### Setting the mean nearest-neighbour distance of ScHf4N5 (I4/m) by strain along [110] under uniaxial stress

The mean nearest-neighbour distance of ScHf4N5 (I4/m) depends on the strain along [110] under uniaxial stress. Target: 2.2278 Å, tolerance 0.0020 Å. Each run is a PBEsol calculation in CP2K 2026.2. Runs are possible at -3, -2, -1 and 0 % only.

Run 1 at 0 % gives 2.2371 Å. It is known that stretching a crystal usually moves its atoms apart. The value is too high, so -2 % is the next setting. It gives 2.2130 Å.

The last two points, joined by a straight line, hit the target near -0.8 %. Next run: -1 %. Result: 2.2271 Å. The target was 2.2278 Å. This result is within the tolerance, so the search stops.